We look for the share of Te replaced by S at which the lattice parameter a of WTe2 (single layer) reaches 3.165 Å within 0.010 Å, and answer this with PBEsol calculations in CP2K. Only the settings 0, 25, 62.5, 87.5 and 100 % are open to calculation.

A first calculation at 0 % gives 3.502 Å.

A first result above the target at the outermost setting leaves only one direction open. The search therefore turns to 25 % and finds 3.389 Å.

A straight line through the two latest results crosses the target near 75 %. We therefore calculate at 62.5 %, the nearest setting, and get 3.236 Å.

The last two runs, joined by a straight line, point to about 80 %. At 87.5 %, the nearest available setting, the result is 3.185 Å.

Drawing a straight line through the last two results, we expect the target at about 97 %. The nearest setting, 100 %, yields 3.161 Å.

This lies within the tolerance of the target, so the search ends.